## Finding the strain along [001] under uniaxial stress at which ZnCd3Te2Se2 (Cm) reaches a target band gap

At which strain along [001] under uniaxial stress does the band gap of ZnCd3Te2Se2 (Cm) come to 0.47 eV, within 0.01 eV? This was determined from PBE calculations in VASP. Within this study, runs can be made at -3, -2, -1 and 0 % and at no other setting.

The first run, at 0 %, gives 0.40 eV. -1 % was tried next, because the first run, made at the end of the range of settings, gave a value that was too low and left candidates on one side only. It gave 0.44 eV. The linear estimate from the last two runs is about -1.7 %. Choosing the nearest setting, -2 %, gives 0.47 eV. The target is thus reached at -2 %, with 0.47 eV, after three runs.